## Searching crystals that contain strontium for a set elastic constant C44

We searched 9 crystals that contain strontium for an elastic constant C44 of 58.95 GPa within 2.00 GPa, running PET-OMAD-S in UPET on one candidate at a time.

Values of volume per atom for all candidates were already available from earlier calculations:

```
candidate  structure  volume per atom (Å³)
SrHf2W2S6     P4/mmm                19.238
SrSe       rock salt                29.750
SrPd2Si2      I4/mmm                18.063
SrZn2N2        P-3m1                13.163
Sr2MgWSe6       I4/m                24.623
SrBrF         P4/nmm                21.226
SrIn2         P6/mmm                28.916
SrP            P-62m                27.453
Sr6BiAsN2      Fm-3m                26.640
```

We relied on a trend seen earlier for crystals that contain strontium, where those with a larger volume per atom mostly had a lower elastic constant C44.

1. The elastic constant C44 of SrSe, the first candidate, was 18.98 GPa.
2. The value fell short of the target, so we moved to a smaller volume per atom and took SrBrF (21.226 Å³), which gave 26.28 GPa.
3. This was too low, so the next candidate had a smaller volume per atom: SrPd2Si2, at 18.063 Å³. It gave 59.02 GPa.

This was the crystal the search had been looking for, found after three runs.